**Finding the biaxial strain in the (001) plane that gives MgZnCd2O4 (Pm) the wanted density**

The question here is at which biaxial strain in the (001) plane the density of MgZnCd2O4 (Pm) reaches 5.62 g/cm³, within 0.01 g/cm³. I answer it with calculations using PBEsol in SIESTA. Runs are possible only at the following settings: 0, +1.2, +2.4 and +3.6 %.

The run at 0 % comes out at 5.73 g/cm³. The value so far is too high. Since stretching a crystal usually lowers its density, the next run moves to +2.4 %, which gives 5.62 g/cm³. That is close enough to the target of 5.62 g/cm³, and the search stops after two runs.